The target is a longitudinal speed of sound of 8.089 km/s, with a tolerance of 0.200 km/s, and the candidates are 10 crystals of space group Pm. Their longitudinal speed of sound is calculated individually with r2SCAN in the unnamed plane-wave code. The following table lists the candidates together with their mean nearest-neighbour distance, taken from earlier calculations.

```
candidate,mean nearest-neighbour distance (Å)
Si7Sn,2.3795
Ga4Sb2AsP,2.4660
Al2In2As3P,2.4732
Ni3PtSi4,2.2997
GdY3Sc4O12,2.1188
AlInBiAs,2.6061
Si7Ge,2.3566
SiGe2SnO8,1.8590
Ga3AlN4,1.9165
Sc3AlN4,2.0313
```

Among crystals of space group Pm, a larger mean nearest-neighbour distance has mostly gone with a lower longitudinal speed of sound in earlier results, and the choice is made accordingly.

1. The first candidate is Si7Sn, whose longitudinal speed of sound comes out as 7.410 km/s.
2. Being below the target, the result points to a crystal with a smaller mean nearest-neighbour distance. For Si7Ge, with 2.3566 Å, the calculation gives 8.175 km/s.

At 8.175 km/s, the value for Si7Ge lies within the tolerance, which concludes the search after two runs.